## Effect of pressure on the volume per atom of RuBiO3 (P4mm)

Calculations with rev-vdW-DF2 in VASP locate the pressure that brings the volume per atom of RuBiO3 (P4mm) to 12.1 Å³, within 0.1 Å³. The computed data cover only the settings 0, 5, 10 and 20 GPa.

Initially, at 0 GPa, the value is 12.8 Å³. It is known that pressure lowers the volume per atom. As the value obtained so far is too high, 5 GPa is chosen next and yields 12.4 Å³.

By a straight line through the two latest runs, the target lies at about 8.8 GPa, so 10 GPa is next, giving 12.1 Å³. This is within the tolerance of the target, and the search ends.